# Share of Hf replaced by V as a control on the volume per atom of HfN (rock salt)

The question here concerns HfN (rock salt): for what share of Hf replaced by V is its volume per atom equal to 8.757 Å³, within 0.100 Å³? I address it with SevenNet-l3i5, as implemented in SevenNet 0.13.0. The available data are limited to the settings 0, 25, 50, 75 and 100 %.

A first calculation at 25 % yields 11.261 Å³. As the value is too high and its dependence on the setting is not yet known, I made a second run at 0 %. It gives 11.675 Å³. Since the last change took the value further from the target, I went to the opposite side, to 50 %, where the result is 10.543 Å³. The direction was right, the distance too small. Going on to 75 %, I find 9.669 Å³. That step was in the right direction but too short. The next run, further on at 100 %, gives 8.774 Å³. That is close enough to 8.757 Å³, and the search is complete.